# Matching a required minimum direct gap within a set of crystals of space group P-3m1

The aim is to find, among 11 crystals of space group P-3m1, one with a minimum direct gap of 2.23 eV to within 0.20 eV. I compute the minimum direct gap for one candidate at a time using PW91 in SIESTA.

Earlier calculations give the formation energy for each candidate, as summarised below.

```
candidate	formation energy (eV/atom)
RbAgCl2	-1.315
Rb2SnF6	-2.843
CaMg2Sb2	-0.763
Mg3As2	-0.662
Y2InN3	-1.308
CsAgCl2	-1.326
KAgCl2	-1.327
CaMg2Bi2	-0.586
KAgBr2	-1.181
K5LiF6	-2.879
Sc2InN3	-1.397
```

Earlier results for crystals of space group P-3m1 show that those with a higher formation energy mostly have a smaller minimum direct gap. I use this trend to guide the choice of the next candidate.

A first calculation for CaMg2Sb2 yields 1.37 eV. The value lies below the target, so I select Y2InN3, with a lower formation energy of −1.308 eV/atom. I find 1.94 eV. From a linear estimate based on the last two results, I expect the target near a formation energy of −1.585 eV/atom. The nearest remaining candidate is Sc2InN3, at −1.397 eV/atom, which yields 2.14 eV. This crystal is the one sought, as its value is close enough to 2.23 eV to meet the tolerance.